**Finding the biaxial strain in the (001) plane that gives TiW (P2_1/m) a target volume per atom**

This search asks at which biaxial strain in the (001) plane the volume per atom of TiW (P2_1/m) reaches 16.290 Å³, within 0.010 Å³. PET-MAD-S 1.6 calculations in UPET answer it. Runs exist only at the following settings: 0, +0.5, +1 and +1.5 %.

A first run at +1.5 % returns 16.418 Å³. So far the result is too high. Because stretching a crystal usually gives it more volume, the next run uses +0.5 % and obtains 16.285 Å³.

With this result inside the tolerance, the search is complete. An interpolation between the runs places the exact value of 16.290 Å³ near +0.538 %.